For Ga2O3 (C2/m), the minimum direct gap should reach 1.836 eV, within 0.010 eV. The strain along [010] under uniaxial stress needed is found with PBEsol in CP2K. Calculations are available only at 0, +1, +2 and +3 %.

The first run, at 0 %, gives 1.955 eV. At the first setting, which lies at one end of those available, the value is too high. It follows that the next candidate is +2 %. This run gives 1.866 eV. A straight line through the last two runs reaches the target at about +2.7 %. The nearest available setting, +3 %, gives 1.815 eV. Between +2 % and +3 % no further setting exists, although the target of 1.836 eV falls between their results. Neither is close enough. +3 % comes closest, at 1.815 eV, and a straight line through both results reaches the target at roughly +2.6 %.